The target is a mean nearest-neighbour distance of 2.062 Å for ZrO2 (Pca2_1), within 0.002 Å, and the variable to adjust is the strain along [010] under uniaxial stress. Each run was a calculation with PBE in Quantum ESPRESSO. In practice, runs were possible at the following settings and no others: -3, -1.5, 0, +1.5 and +3 %.

I started at 0 %, which gives 2.079 Å. It is known that stretching a crystal usually moves its atoms apart. As the result up to this point was too high, this pointed towards -1.5 %, which gave 2.069 Å. A linear estimate based on the last two runs gives about -2.5 %. The nearest available setting is -3 %, and there the result is 2.061 Å. This is close enough to 2.062 Å to meet the tolerance, and so the search ended.